I ran PET-OMAD-S in UPET to find the share of P replaced by Sb at which GaAlP2 (Cm) reaches a transverse speed of sound of 2.798 km/s. The tolerance was 0.030 km/s. Any run would have to use one of 33.3, 50, 83.3 and 100 %.

I started at 100 %. That gives 2.378 km/s. My first run sat at the very end of the available settings. Its value came out too low. So the search can only move in one direction. I ran 50 % next. The result is 2.786 km/s. That is close enough to the target of 2.798 km/s, and I stopped there.